Calculations with PBE, run in the unnamed code, are used here to find the pressure that brings the volume per atom of NiSi (Pnma) to 12.20 Å³ within 0.01 Å³. Here the choice is restricted: a run can be set up at -2, -1, 0, 0.3, 1.5, 3, 5, 7.5 and 10 GPa, but nowhere else.

At -1 GPa, the starting point, the result is 12.30 Å³.

The result so far is too high, and physics points the way: pressure lowers the volume per atom. Moving accordingly to 0.3 GPa gives 12.20 Å³.

Close enough: the search is complete.